# Search over biaxial strain in the (0001) plane for a target density of Li3In2 (R-3m)

At which biaxial strain in the (0001) plane does the density of Li3In2 (R-3m) reach 4.424 g/cm³, within 0.009 g/cm³? Calculations with PBEsol in SIESTA 5.4.2 answer this. Runs are possible only at -1, -0.5, 0, +0.5 and +1 %.

The search starts at 0 %. The result is 4.462 g/cm³. So far the value is too high. It is known that stretching a crystal usually lowers its density. This points to +0.5 % as the next setting. The result is 4.421 g/cm³. At +0.5 %, the value of 4.421 g/cm³ meets the target of 4.424 g/cm³. For exactly 4.424 g/cm³, interpolation between the runs gives about +0.463 %.